Sought: a crystal among 8 crystals of four elements with a minimum direct gap of 2.2 eV, to within 0.1 eV. Calculations use PBEsol in GPAW, one candidate after another.

The table lists the volume per atom for each candidate, taken from earlier calculations.

| candidate | structure | volume per atom (Å³) |
|---|---|---|
| Na2TaNbO6 | P4mm | 12.334 |
| CdSnTeS | P3m1 | 32.189 |
| HfSiSn2O8 | R3m | 25.718 |
| LaLuAl2O6 | P-3m1 | 12.358 |
| NaGaTeS | R3m | 29.623 |
| AlGaInAs3 | Imm2 | 24.581 |
| LaAgNCl | R3m | 19.757 |
| AlInCdTe4 | I-4 | 32.651 |

Earlier results for crystals of four elements link volume per atom and minimum direct gap: where the volume per atom is larger, the minimum direct gap is mostly smaller. This rule guides the search.

1. The first candidate is AlGaInAs3, and its minimum direct gap comes out as 0.5 eV.
2. That is too low, so a crystal with a smaller volume per atom comes next: LaLuAl2O6, with 12.358 Å³. It gives 3.6 eV.
3. A straight line through the last two results puts the target at a volume per atom of about 17.878 Å³. Of those left, LaAgNCl comes nearest (19.757 Å³), and it gives 2.3 eV.

Its result matches the target of 2.2 eV within the tolerance, and the search stops after three runs.